In search of the right pressure: the band gap of Cd4SiSnO8 (P2/m)

At which pressure does the band gap of Cd4SiSnO8 (P2/m) reach 1.27 eV, within 0.01 eV? Calculations with r2SCAN in GPAW 26.7.0 are used to answer this question. Calculations are available only at the following settings: 0, 1.5, 3, 4.5 and 6 GPa.

At 0 GPa, the starting point, the calculation returns 1.21 eV. Since the first run already used an extreme setting and its result came out too low, there was no choice about the direction of the next step. That step was 3 GPa, with a result of 1.32 eV.

The two latest results, joined by a straight line, suggest about 1.6 GPa. At 1.5 GPa, the closest available value, the calculation gives 1.27 eV. The value is acceptably close to 1.27 eV, and no further runs are required.

The table below lists every run described above, in the order in which the runs were carried out.

```
pressure (GPa)  band gap (eV)
0                        1.21
3                        1.32
1.5                      1.27
```